Exercise: screening films that contain oxygen by ionisation energy

Problem: among 12 films that contain oxygen, find one with an ionisation energy within 0.100 eV of 4.864 eV. Method: PBE, in CP2K 2026.2, calculating one candidate after another. Earlier calculations give the band gap of each candidate, listed in the table below.

| candidate | crystal structure | film | band gap (eV) |
|---|---|---|---|
| TaBiO4(110) | I4_1/amd | 10.5 Å | 2.976 |
| MgO(001) | Pm-3n | 9.4 Å | 0.509 |
| MgSn2O3(010) | P2_1/m | 4.0 Å | 2.025 |
| MgZnO2(10-10) | R-3m | 5.3 Å | 0.983 |
| SnSiO4(110) | I4_1/amd | 4.6 Å | 1.724 |
| CaWO4(001) | I4_1/a | 8.6 Å | 4.107 |
| ZrSiO4(001) | I4_1/a | 5.3 Å | 4.003 |
| Si2Ge2SbN3O2(100) | – | 10 Å, Sb at the surface | 1.028 |
| ZnWO4(001) | P2/c | 5.0 Å | 3.882 |
| TaNO(010) | P2_1/c | 7.6 Å | 0.769 |
| Zn2CdO3(010) | Imm2 | 10.2 Å | 0.830 |
| SnO2(100) | rutile | 7.2 Å | 1.231 |

For films that contain oxygen, earlier results suggest that the ionisation energy tends to be higher when the band gap is larger. We let this guide the search. For the first candidate, ZrSiO4(001), we obtain an ionisation energy of 7.479 eV. Since the value is too high, we look for a smaller band gap. MgSn2O3(010), at 2.025 eV, gives 4.850 eV. We have found the crystal we were looking for, which ends the search.